Which of 13 crystals that contain arsenic has a band gap of 6.4 eV, within 0.1 eV? The band gap is calculated with HSEsol in VASP 6.6.1 for one candidate at a time. The calculations use structures relaxed earlier with PBEsol.

Candidates and their known mean atomic mass:

```
candidate,structure,mean atomic mass (u)
Al3In2As2P3,R3m,55.34
Al3AsP2O12,C2,22.77
Ga3AsP2,P3m1,57.67
SrCd2As2,P-3m1,92.46
Zn6As2PBr3,P1,67.73
In2SbAs,R3m,106.58
AlIn3As4,P3m1,83.89
AlBSbAs,R3m,58.62
GaAs,wurtzite,72.32
GaB2As3,Cmc2_1,52.68
Al4As3P,Pm,45.46
TaAs,wurtzite,127.94
Al6InSb5As2,Imm2,73.95
```

Earlier results for crystals that contain arsenic show that those with a higher mean atomic mass mostly have a smaller band gap. This guides the choice of candidates. The search begins with Zn6As2PBr3, which gives 1.1 eV. Below target. Al4As3P, whose mean atomic mass is lower at 45.46 u, gives 2.3 eV. That is too low. Next comes a crystal with a lower mean atomic mass: Al3AsP2O12, at 22.77 u. It gives 6.4 eV. This crystal matches the target of 6.4 eV. The search ends after three runs.